Calculations with PBEsol+D3 in SIESTA 5.4.2 are used to find, among 8 crystals that contain oxygen, one whose minimum direct gap equals 3.0 eV within 0.1 eV. One candidate is calculated at a time. The crystal structures were relaxed beforehand with PBEsol.

For every candidate, the mean atomic mass is available in advance, as shown here.

| candidate | structure | mean atomic mass (u) |
|---|---|---|
| AlInO3 | R3c | 38 |
| Li2GeO3 | Cmc2_1 | 22 |
| LaAl2BiO6 | P4_2/mcm | 50 |
| MgZnO2 | R-3m | 30 |
| LiH2IO | Cmcm | 30 |
| SiO2 | P3_221 | 20 |
| LuGa2InO6 | R3 | 53 |
| SiGe2SnO8 | Immm | 35 |

For crystals that contain oxygen, earlier results indicate that mean atomic mass and minimum direct gap mostly move in opposite directions. Candidates with a higher mean atomic mass are therefore expected to have a smaller minimum direct gap.

1. The first calculation, for SiGe2SnO8, yields 1.7 eV.
2. Since the result is below target, Li2GeO3 is chosen for its lower mean atomic mass of 22 u. It gives 3.8 eV.
3. As the result exceeds the target, the next candidate should have a higher mean atomic mass. MgZnO2, with 30 u, yields 3.0 eV.

The result is close enough to 3.0 eV, so this is the crystal that was looked for. The search took three runs.